In this example, the question is which of 12 crystals that contain cadmium has a band gap of 1.65 eV, within 0.06 eV. We calculate the band gap for one candidate at a time, using HSE06@PBE in GPAW. As a preparation step, all crystal structures were relaxed with PBE.

As a starting point, the known mean atomic mass of every candidate is listed in the table below.

| candidate | mean atomic mass (u) |
|---|---|
| Cd4SeS3 (P-43m) | 78.1 |
| MgCd3Te4 (P3m1) | 109.0 |
| Cd3PbSe2S2 (Pm) | 95.8 |
| MgCdSn2O6 (Cm) | 47.0 |
| Cd3SeS2 (P3m1) | 80.1 |
| ZnCd3Te3Se (R3m) | 108.0 |
| Mg3CdS4 (Pm-3m) | 39.2 |
| CdPb5Se2S4 (C2/m) | 119.5 |
| ZnAl2Ga2CdO8 (C2/m) | 35.7 |
| MgCd3Te2Se2 (P3m1) | 96.8 |
| GaIn3Cd2O8 (R-3m) | 54.8 |
| CdSn2O3 (Cm) | 66.3 |

Earlier results for crystals that contain cadmium show that those with a higher mean atomic mass mostly have a smaller band gap. We can use this to guide the choice.

The first candidate is GaIn3Cd2O8, and its band gap comes out as 2.33 eV. Because the result is too high, we choose Cd3SeS2, whose mean atomic mass of 80.1 u is higher. Its result is 1.45 eV. Using a straight line through the two latest results, the estimate is a mean atomic mass of about 74.3 u. Of the candidates left, Cd4SeS3 (78.1 u) is closest, and its result is 1.69 eV. This crystal matches the target, which ends the search after three runs.